The aim was to find which of 12 crystals that contain silicon had an effective hole mass of 1.3 mₑ, within 0.1 mₑ. The effective hole mass was calculated for one candidate at a time with PBE in GPAW. Values of band gap for all candidates were available from earlier calculations and are tabulated below.

| candidate | structure | band gap (eV) |
|---|---|---|
| HfSi2GeO8 | R3m | 3.8 |
| HfCdSi2O7 | C2 | 3.6 |
| Si4GePbN8 | F-43m | 1.8 |
| Si2Ge3Sn | Cc | 0.4 |
| Si2SeS3 | C2 | 2.8 |
| Si3SnO8 | Immm | 3.2 |
| SnSiO4 | I4_1/amd | 2.0 |
| MgV2SiO8 | Amm2 | 0.8 |
| Li4SiGeTe6 | Cm | 0.8 |
| Si9Ge5 | C2 | 0.6 |
| SiSn2CO8 | C2 | 2.4 |
| Si7Ge3 | R3m | 0.4 |

Earlier results for crystals that contain silicon showed that those with a larger band gap mostly had a larger effective hole mass. This trend guided the choice of candidates.

The search began with Si9Ge5, which gave 0.2 mₑ.

Since the value fell short of the target, Si4GePbN8 was chosen for its larger band gap of 1.8 eV. Its result was 0.8 mₑ.

A straight line through the two latest results set the target near a band gap of 2.8 eV, so Si2SeS3, at 2.8 eV, was calculated next. It gave 1.3 mₑ.

This crystal met the target, so the search stopped here.